### Which biaxial strain in the (001) plane gives the wanted mean nearest-neighbour distance for HfTiSi2 (P2_1/m)

For HfTiSi2 (P2_1/m), I need the biaxial strain in the (001) plane that brings the mean nearest-neighbour distance to 2.5379 Å, within 0.0010 Å. The runs use CHGNet 0.3.0 in the chgnet package. I can only run the calculation at -1.6, -0.8, 0, +0.8 and +1.6 %.

First run, at 0 %: 2.5333 Å. Current result: too low. Because stretching a crystal usually moves its atoms apart, the next setting is +1.6 %. It gives 2.5437 Å. The last two points, joined by a straight line, put the target near +0.71 %. Closest available: +0.8 %. It gives 2.5382 Å. This is close enough to 2.5379 Å. The search ends after three runs.